Finding the pressure that gives ZnTe (P6_422) the band gap I want

To find the pressure at which ZnTe (P6_422) has a band gap of 0.56 eV (within 0.04 eV), I ran a series of PBEsol calculations with GPAW. The calculations can only be done at 0, 2, 4, 6 and 8 GPa, not at values in between.

The first run, at 0 GPa, gives 0.46 eV. The first run used the setting at the very end of the range, and its result was too low, so the search continued with the settings on the only side left, beginning with 4 GPa. It gave 0.73 eV.

Following a linear estimate based on the last two runs, the target lies near 1.5 GPa. The nearest available choice, 2 GPa, gives 0.64 eV. Since 0 GPa and 2 GPa are neighbours and their results fall on either side of 0.56 eV, there is no setting left between them to try. Neither is within the tolerance, so the best we can report is 2 GPa with 0.64 eV, along with a linear estimate of about 1.1 GPa for where the target would be reached.